## Screening films with (11-20) faces for a given ionisation energy

Among 15 films with (11-20) faces, which has an ionisation energy of 5.18 eV, within 0.06 eV? To find out, we calculated the ionisation energy of one candidate at a time with PBEsol in PySCF 2.15.1. Before these calculations, the structures were relaxed with a different method, PBE. For each candidate, the band gap is already known from earlier calculations, as listed below.

| candidate | crystal structure | film | band gap (eV) |
|---|---|---|---|
| Sn2Pb3Se3S2(11-20) | R-3m | 4.3 Å | 1.383 |
| Pb3SeS2(11-20) | P-3m1 | 8.6 Å | 1.241 |
| CdTe(11-20) | wurtzite | 11.7 Å | 1.423 |
| SnPb2TeS2(11-20) | P3m1 | 8.7 Å | 0.887 |
| La2Se2S(11-20) | P-6m2 | 7.0 Å | 0.542 |
| CdHgS2(11-20) | R3m | 4.2 Å | 1.691 |
| Cd2SeS(11-20) | P3m1 | 6.4 Å | 1.859 |
| ZnTe(11-20) | wurtzite | 8.7 Å | 2.057 |
| GeTe(11-20) | R3m | 12.7 Å | 0.673 |
| Si3Sn(11-20) | R3m | 6.1 Å, H-capped | 1.413 |
| K5BrCl4(11-20) | R-3m | 9.1 Å | 3.998 |
| AlIn4Sb3As2(11-20) | R3m | 4.5 Å | 1.246 |
| Al2SbAs(11-20) | R3m | 8.5 Å | 0.848 |
| InAlSb2(11-20) | R3m | 9.1 Å | 0.801 |
| AlBSbAs(11-20) | R3m | 7.8 Å | 0.600 |

In earlier results for films with (11-20) faces, the band gap and the ionisation energy mostly rise together, so that a larger band gap goes with a higher ionisation energy. We use this to pick candidates.

The first candidate is CdTe(11-20), whose ionisation energy comes out as 5.34 eV. The value lies above the target. A crystal with a smaller band gap is therefore next: Pb3SeS2(11-20), whose band gap is 1.241 eV. It gives 4.69 eV. This is below the target, so we turned to Si3Sn(11-20), whose band gap of 1.413 eV is larger. Its result is 4.70 eV. After three runs, the search was stopped without a match. Read together with the selection rule, the computed values point to a band gap between 1.413 eV and 1.423 eV, but none of the remaining candidates lies in that range. Of all results, that of CdTe(11-20) came closest, at 5.34 eV.